For Si8Ge5C (R3m), the task is to locate the biaxial strain in the (0001) plane that gives a density of 3.68 g/cm³, with a tolerance of 0.01 g/cm³. The runs are done with r2SCAN in VASP 6.6.1. The calculations can only be run at the following settings: -3, -2, -1 and 0 %.

At -2 %, the starting point, the result is 3.74 g/cm³. As stretching a crystal usually lowers its density, and the present value is too high, the search moves towards -1 %. With this setting we obtain 3.68 g/cm³. The result therefore meets the target of 3.68 g/cm³ within the tolerance, and we end the search.